Among 9 crystals of space group Pca2_1, I looked for one with a lattice parameter c of 6.10 Å within 0.04 Å, calculating the lattice parameter c with PBEsol in VASP for one candidate at a time. The table below gives the known mean atomic mass of every candidate.

| candidate | mean atomic mass (u) |
|---|---|
| HfSe2 | 112.14 |
| TiSe2 | 68.60 |
| ZrO2 | 41.07 |
| ZrS2 | 51.78 |
| SnPbO3 | 74.78 |
| ZrSe2 | 83.06 |
| PdPtTe4 | 135.32 |
| LiSnNO | 38.91 |
| ZnSnO3 | 46.42 |

Within crystals of space group Pca2_1, earlier calculations show that the lattice parameter c mostly rises together with the mean atomic mass, such that a higher mean atomic mass means a larger lattice parameter c. The search followed this trend.

The first candidate was LiSnNO, for which I obtained a lattice parameter c of 5.34 Å. The result lies below the target, which calls for a higher mean atomic mass. I took ZrSe2, at 83.06 u, and its calculation gave 6.38 Å. A straight line through the last two results puts the target at a mean atomic mass of about 71.17 u. Of the remaining candidates, TiSe2 comes closest, at 68.60 u, and it gave 6.08 Å. This crystal is therefore the one I was looking for.